**A worked example: setting the Fermi velocity of ZrHf (WC type) through the biaxial strain in the (0001) plane**

Here the aim is to adjust the biaxial strain in the (0001) plane until the Fermi velocity of ZrHf (WC type) comes within 0.030 ×10⁵ m/s of 3.575 ×10⁵ m/s. Each run is a calculation with r2SCAN in VASP. Only the settings -3, -1.5, 0, +1.5 and +3 % are available for the calculations.

The first run, at 0 %, gives 3.738 ×10⁵ m/s. The result exceeds the target. With only one point, the right direction is unknown, so a second calculation follows at -3 %. It gives 3.441 ×10⁵ m/s. The last two runs define a straight line, which crosses the target at approximately -1.6 %. At the nearest available setting, -1.5 %, we obtain 3.593 ×10⁵ m/s. Since this value is close enough to the target of 3.575 ×10⁵ m/s, the search is complete. It took three runs.